**Search among crystals of four elements for a given transverse speed of sound**

Target: a transverse speed of sound of 3.73 km/s, within 0.09 km/s, among 14 crystals of four elements. Each candidate is calculated in turn with PET-OMat-S in UPET 0.3.1.

Earlier calculations give the following values of mean nearest-neighbour distance for the candidates.

<table>
<tr><th>candidate</th><th>structure</th><th>mean nearest-neighbour distance (Å)</th></tr>
<tr><td>MgZnHg3Te5</td><td>Imm2</td><td>2.8079</td></tr>
<tr><td>Si5GeP2N6</td><td>Pm</td><td>1.8225</td></tr>
<tr><td>Ta2WMoP4</td><td>Pm</td><td>2.4925</td></tr>
<tr><td>CoPt2IrSi4</td><td>Pm</td><td>2.3810</td></tr>
<tr><td>CoNiPtSi3</td><td>R3m</td><td>2.3237</td></tr>
<tr><td>Zn3CdSeS3</td><td>P3m1</td><td>2.3901</td></tr>
<tr><td>Fe2Co2NiPd3</td><td>P2/m</td><td>2.5740</td></tr>
<tr><td>Fe2Ni2PdIr3</td><td>Pmm2</td><td>2.5992</td></tr>
<tr><td>Sc2Co3Ru3C2</td><td>P-4m2</td><td>2.1233</td></tr>
<tr><td>Ge4Te2SeS</td><td>P2/m</td><td>2.8424</td></tr>
<tr><td>Ti4AlPbC2</td><td>P-6m2</td><td>2.3418</td></tr>
<tr><td>LaYGa4Rh6</td><td>P6/mmm</td><td>2.6335</td></tr>
<tr><td>CdPb2Te2Se</td><td>P-3m1</td><td>3.0962</td></tr>
<tr><td>VCoNi3Mo</td><td>C2</td><td>2.5263</td></tr>
</table>

Earlier results for crystals of four elements show that those with a larger mean nearest-neighbour distance mostly have a lower transverse speed of sound. This was used to guide the choice.

CoPt2IrSi4 is calculated first. Its transverse speed of sound comes out as 2.82 km/s. The value lies below the target. A smaller mean nearest-neighbour distance is therefore sought, and Sc2Co3Ru3C2, at 2.1233 Å, gives 3.75 km/s. The target of 3.73 km/s is met by this crystal. The search is complete after two runs.